The question is which of 15 crystals of space group R3m has a maximum zone-centre phonon frequency without LO shift of 332.7 cm⁻¹, within 8.0 cm⁻¹. We calculate the maximum zone-centre phonon frequency without LO shift for one candidate at a time, with rVV10 in the unnamed code.

We begin from values obtained in earlier calculations. The mean nearest-neighbour distance of each candidate is shown below.

| candidate | mean nearest-neighbour distance (Å) |
|---|---|
| Sc2TeSe2 | 2.765 |
| CdGeSe3 | 2.743 |
| GeBi2Te2Se2 | 2.981 |
| MoSe2 | 2.569 |
| ReSeS | 2.469 |
| InGeBiTe4 | 3.033 |
| Ga2TeSe2 | 2.686 |
| TiTe2 | 2.822 |
| Sc2GeTe4 | 2.880 |
| Sc2GeS4 | 2.523 |
| GeBiSbTe4 | 3.058 |
| B2TeC | 1.804 |
| Sc2GeSe4 | 2.660 |
| In2TeSe | 2.798 |
| TiS2 | 2.462 |

For crystals of space group R3m, earlier results indicate that the maximum zone-centre phonon frequency without LO shift is mostly lower when the mean nearest-neighbour distance is larger. The next candidate is chosen with this in mind.

We start with TiTe2 and obtain a maximum zone-centre phonon frequency without LO shift of 249.2 cm⁻¹. That is too low, so a crystal with a smaller mean nearest-neighbour distance is next: Ga2TeSe2, with a mean nearest-neighbour distance of 2.686 Å. It gives 210.5 cm⁻¹. Against expectation, the value for Ga2TeSe2 moved away from the target. We keep in mind that the mean nearest-neighbour distance is only a rough guide and carry on. We are below the target and go to a smaller mean nearest-neighbour distance: the calculation for ReSeS, with a mean nearest-neighbour distance of 2.469 Å, yields 336.6 cm⁻¹. This is within tolerance: ReSeS, with 336.6 cm⁻¹ (target 332.7 cm⁻¹, three runs in total).